### Finding the biaxial strain in the (0001) plane that gives Si4Ge3Sn2C3 (P3m1) a chosen density

This section records a search for the biaxial strain in the (0001) plane at which the density of Si4Ge3Sn2C3 (P3m1) equals 4.573 g/cm³ to within 0.020 g/cm³. All runs used rev-vdW-DF2 in VASP 6.6.1. The answer has to come from runs at 0, +1.2, +2.4 and +3.6 %, as I cannot run at any other setting.

At 0 %, the first run gives 4.786 g/cm³.

So far the value is too high. Since stretching a crystal usually lowers its density, I moved to +1.2 %, which gives 4.717 g/cm³.

The linear estimate from the last two runs is about +3.7 %. I used +3.6 %, the nearest setting available, and it gives 4.531 g/cm³.

With the target between the values at +1.2 % and +3.6 %, I chose +2.4 % for the next run. It gives 4.624 g/cm³.

I stopped without a setting that matches. The target, 4.573 g/cm³, falls between the results at +2.4 % and +3.6 %, which are adjacent, and neither is close enough. The nearest result belongs to +3.6 % and is 4.531 g/cm³. Joining the two results by a straight line, I estimate that 4.573 g/cm³ would be reached at about +3.1 %.